This entry tracks a search for the share of Ca replaced by Pb that brings the maximum zone-centre vibration frequency of CaF2 (fluorite) to 361 cm⁻¹, within 4 cm⁻¹, using PBEsol calculations in SIESTA. Calculations are available only at the following settings: 0, 25, 50, 75 and 100 %.

Starting from 25 %, the first result is 392 cm⁻¹. The result lies above the target. To learn which way to move, a second run was made at 75 %, and it gives 350 cm⁻¹. Since the runs at 25 % and 75 % bracket the target, we tried 50 %, which lies between them, and obtained 368 cm⁻¹. Here the available settings are simply too coarse. The target of 361 cm⁻¹ falls between neighbouring settings 50 % and 75 %, and neither result is within the tolerance. Interpolating in a straight line gives about 60 %. The closest actual result is 368 cm⁻¹, for 50 %.